This search goes through 12 crystals that contain zinc to find one with a maximum zone-centre phonon frequency without LO shift of 704.8 cm⁻¹, within 20.0 cm⁻¹. Candidates are calculated one by one with SevenNet-l3i5, using SevenNet.

From earlier calculations, the bulk modulus of every candidate is already known:

| candidate | bulk modulus (GPa) |
|---|---|
| MgZnSe2 (P6_3mc) | 48.20 |
| Zn3CdO4 (Amm2) | 108.11 |
| ScZn4InO7 (P6_3/mmc) | 135.56 |
| Sc2Zn4CoPb4 (Pmm2) | 58.80 |
| MgZn4O5 (Cm) | 129.27 |
| Zn4CdGeO6 (Cm) | 99.97 |
| Zn2Cd2Te3Se (R3m) | 40.68 |
| Mg6ZnO7 (C2/m) | 143.48 |
| ZnCuSi2O6 (R3) | 177.43 |
| ZnRePb2O6 (Fm-3m) | 129.94 |
| Mg5Zn2O7 (I4/mmm) | 151.11 |
| Hf2ZnO5 (Cmcm) | 150.31 |

Among crystals that contain zinc, a higher bulk modulus mostly goes with a higher maximum zone-centre phonon frequency without LO shift, as earlier results show. We use this to choose among the candidates.

The first calculation is for Zn2Cd2Te3Se and gives 177.9 cm⁻¹. The result is below the target. The next choice is a crystal with a higher bulk modulus: Mg5Zn2O7, at 151.11 GPa. It gives 550.9 cm⁻¹. The value is short of the target, so a crystal with a higher bulk modulus comes next. For ZnCuSi2O6, with 177.43 GPa, the result is 718.6 cm⁻¹. No further crystals need to be checked, because this result is within the tolerance. This crystal is the one that was looked for.